### Dependence of the density of states near the Fermi level of HfWN2 (P-6m2) on share of N replaced by O

This section determines the share of N replaced by O for which the density of states near the Fermi level of HfWN2 (P-6m2) is 0.402 states/eV per atom within 0.010 states/eV per atom. All runs use PBE in VASP 6.6.1. Runs are available at 0, 5.56, 12.5 and 25 % and at no intermediate or further settings.

At 12.5 %, the first calculation gives 0.301 states/eV per atom. Because the value is too low and one point does not give the direction, the next run is at 5.56 %. The result is 0.247 states/eV per atom. From the last two runs, a linear estimate gives roughly 25.5 %. The next run is therefore at 25 %, the nearest possible setting, and gives 0.401 states/eV per atom. This is within the tolerance, so the search ends after three runs.